## The minimum direct gap of GeBi4Te7 (P-3m1) as a function of biaxial strain in the (0001) plane

At which biaxial strain in the (0001) plane does the minimum direct gap of GeBi4Te7 (P-3m1) reach 0.53 eV, within 0.02 eV? This is answered by calculations with PBE in VASP. The structures used here come from an earlier relaxation with rev-vdW-DF2. Only the settings -3, -1.5, 0, +1.5 and +3 % can be computed.

At -3 %, the starting point, the result is 0.65 eV. An extreme setting was used first, and the value it produced is above the target. Because no setting lies further out, the search proceeds inward to -1.5 %, which gives 0.54 eV. The result lies within the tolerance of the target value, and the search stops after two runs.